At which pressure does the lattice parameter a of Nb2C (CdI2 type) reach 3.085 Å? A deviation of 0.002 Å is allowed. The runs use LDA in SIESTA. The settings at which a calculation may be performed are restricted to 0, 3, 6 and 12 GPa.

The first run is at 0 GPa. It gives 3.097 Å. So far the result was too high. It is known that pressure usually shortens the lattice parameters. That pointed to 3 GPa as the next setting. The run gave 3.086 Å. This is within the tolerance. The search ends here.